## A worked search: matching a target volume per atom among crystals that contain zinc

The task is to pick, from 11 crystals that contain zinc, the one whose volume per atom is 8.67 Å³ within 0.50 Å³. We work through the candidates one by one, using PBE in VASP 6.6.1. For every candidate, the mean atomic mass is already known. The table lists it.

| candidate | structure | mean atomic mass (u) |
|---|---|---|
| Zn2Si3N | P4/mmm | 38.2 |
| ZnPd4F3 | Cmmm | 68.5 |
| ZnSb2C | I-42d | 80.2 |
| Zn3F | Cu3Au type | 53.8 |
| Mg3ZnC | Pm-3m | 30.1 |
| ZnO | P1 | 40.7 |
| ZnTe3O | Cmmm | 92.8 |
| ZnBe2O3 | Cc | 21.9 |
| Zn2Si3N3 | P-62m | 32.1 |
| Zn3SnO3 | P6/mmm | 51.8 |
| Rb2Zn | P6/mmm | 78.8 |

A useful pattern from earlier results: among crystals that contain zinc, a higher mean atomic mass mostly comes with a larger volume per atom. We will use this as a guide.

1. First up is ZnO, for which we obtain 13.55 Å³.
2. We are above the target, so we go to Mg3ZnC, whose mean atomic mass of 30.1 u is lower. This gives 17.06 Å³.
3. With Mg3ZnC, the search moved away from the target despite the rule of thumb. The mean atomic mass does not decide everything, and we continue. We are above the target, so we go to ZnBe2O3, whose mean atomic mass of 21.9 u is lower. This gives 8.51 Å³.

The search ends with ZnBe2O3, at 8.51 Å³. That meets the target, and it needed three runs.